A search for a given change in volume per atom among sodium-doped crystals

Which of 15 sodium-doped crystals has a change in volume per atom of 2.746 %, within 0.100 %? The change in volume per atom is calculated with PET-MAD-S 1.6 in UPET, one candidate at a time.

For each candidate, the distance to the site's neighbours was obtained in earlier calculations. The values are collected here.

\begin{tabular}{lrrr}
\hline
candidate & crystal structure & defect & mean distance to neighbours (Å) \\
\hline
SrB6 & Pm-3m & Na-doped, cell of 56 atoms & 3.066 \\
HfTiCN & R3m & Na-doped, cell of 28 atoms & 2.338 \\
ZrHf3Mo2N6 & R3 & Na-doped, cell of 48 atoms & 2.336 \\
SnPb5Te4S2 & Pm & Na-doped, cell of 24 atoms & 3.205 \\
ZrHfC & Pmn2\_1 & Na-doped, cell of 24 atoms & 2.435 \\
Zr2HfTiSi4 & Pm & Na-doped, cell of 32 atoms & 2.759 \\
LiAlO2 & P4\_12\_12 & Na-doped, cell of 32 atoms & 2.190 \\
MgHgTe2 & R3m & Na-doped, cell of 28 atoms & 2.965 \\
Ag5Pb2O6 & P-31m & Na-doped, cell of 26 atoms & 2.268 \\
PbTe & rock salt & Na-doped, cell of 32 atoms & 3.284 \\
Sc2C & CdI2 type & Na-doped, cell of 27 atoms & 2.574 \\
CaB6 & Pm-3m & Na-doped, cell of 28 atoms & 3.033 \\
MgZnCd2Se4 & Amm2 & Na-doped, cell of 32 atoms & 2.697 \\
Ca4InBi & P4mm & Na-doped, cell of 24 atoms & 3.830 \\
CaMgZn4As4 & P2/m & Na-doped, cell of 40 atoms & 2.976 \\
\hline
\end{tabular}

For sodium-doped crystals, the distance to the site's neighbours and the change in volume per atom mostly move in opposite directions in earlier results, with a larger distance to the site's neighbours going with a smaller change in volume per atom. The choice below follows this. We start with Na-doped MgZnCd2Se4. Its change in volume per atom comes out as 1.300 %. Too low. A smaller distance to the site's neighbours is needed, so Na-doped Ag5Pb2O6 (2.268 Å) is next, giving 0.321 %. The result for Na-doped Ag5Pb2O6 moved away from the target, against the rule of thumb, so distance to the site's neighbours is not all that counts. The search goes on. Since the result is too low, we pick a crystal with a smaller distance to the site's neighbours, namely Na-doped LiAlO2 (2.190 Å), and get 2.765 %. This crystal matches the target of 2.746 % within the tolerance, so it is the one we were looking for.